I looked for the pressure at which the lattice parameter b of HfSi3O8 (Fmm2) reaches 12.767 Å, within 0.010 Å, by calculating it with PBEsol in VASP. Only 0, 1.5, 3 and 6 GPa can be used as settings.

The first run, at 0 GPa, gives 12.956 Å. The value so far is too high. Since pressure usually shortens the lattice parameters, I moved to 1.5 GPa, which gave 12.893 Å. The change was in the right direction but too small. Going further, to 6 GPa, gives 12.765 Å. This falls within the tolerance, which ends the search after three runs. Interpolated between the calculated points, the setting for exactly 12.767 Å is roughly 5.93 GPa.